## Solution: tuning the lattice parameter c of SiC (Pnnm) through the pressure

Problem: at which pressure does the lattice parameter c of SiC (Pnnm) reach 3.0182 Å, within 0.0040 Å? I answer this with PET-OMAD-S calculations in UPET. The settings available to me are 0, 4, 8, 12 and 16 GPa, and nothing in between.

My first calculation is at 12 GPa, and the result is 3.0001 Å.

The result is too low. I know that pressure usually shortens the lattice parameters, so the next setting is 8 GPa. It gives 3.0185 Å.

With this I have met the target of 3.0182 Å after two runs.